**Finding the strain along [001] under uniaxial stress that gives SrFeCO2 (P4/mmm) the wanted mean nearest-neighbour distance**

I looked for the strain along [001] under uniaxial stress at which SrFeCO2 (P4/mmm) has a mean nearest-neighbour distance of 2.109 Å, allowing 0.001 Å either way, using RPBE in VASP. Please keep in mind that the runs are restricted to -0.75, 0, +0.75 and +1.5 %.

I began at -0.75 %, which gave 2.103 Å.

With the result too low, I relied on the fact that stretching a crystal usually moves its atoms apart. That points towards 0 %, which gave 2.109 Å. As this is within the tolerance, no further runs were needed. The search took two runs in total.